### Search for a target linear thermal expansion coefficient at 300 K among crystals that contain calcium

Among 14 crystals that contain calcium, one is sought whose linear thermal expansion coefficient at 300 K equals 21 ×10⁻⁶/K within 1 ×10⁻⁶/K. Each candidate is calculated in turn with PBEsol in VASP.

The table below lists the bulk modulus of each candidate, taken from earlier calculations.

```
candidate          bulk modulus (GPa)
Ca6AsP2I3 (C2/m)                35.72
CaPd (CsCl type)                62.99
Ca4Te3Se (Pm-3m)                42.60
Sr2CaSbN (P4/mmm)               53.48
Ca2CdPd2 (Immm)                 67.56
CaRh2Si2 (I4/mmm)              134.48
CaPb3F8 (Pm-3m)                 78.79
CaHg (CsCl type)                42.64
Sr3CaTe4 (Pm-3m)                36.73
SrCa3Br2N2 (Pm)                 57.33
CaPbSe2 (P4/mmm)                53.44
CaPt5 (P6/mmm)                 193.25
CaBr2 (Pnnm)                    21.38
SrCaFe4As4 (Cmmm)               90.07
```

The choice is guided by earlier results for crystals that contain calcium, in which a higher bulk modulus was mostly accompanied by a smaller linear thermal expansion coefficient at 300 K. The calculation for Ca4Te3Se, the first candidate, gives 17 ×10⁻⁶/K. Because the last result is too low, the search moves to a crystal with a lower bulk modulus, namely CaBr2 (21.38 GPa). The result is 22 ×10⁻⁶/K. This is close enough to the target of 21 ×10⁻⁶/K, and the search among the crystals ends here.